Dependence of the mean nearest-neighbour distance of Ni2Cu3 (C2/m) on the biaxial strain in the (001) plane

At what biaxial strain in the (001) plane does the mean nearest-neighbour distance of Ni2Cu3 (C2/m) come to 2.4408 Å, within 0.0050 Å? To find out, calculations were run with PET-OMAD-S in UPET. Calculations are available only at the settings -4.5, -3, -1.5 and 0 %.

A first calculation at -3 % gives a value of 2.4076 Å.

The value so far is too low. Since stretching a crystal usually moves its atoms apart, the next run used -1.5 %, which gave 2.4402 Å. The result falls within the tolerance, which ends the search after two runs.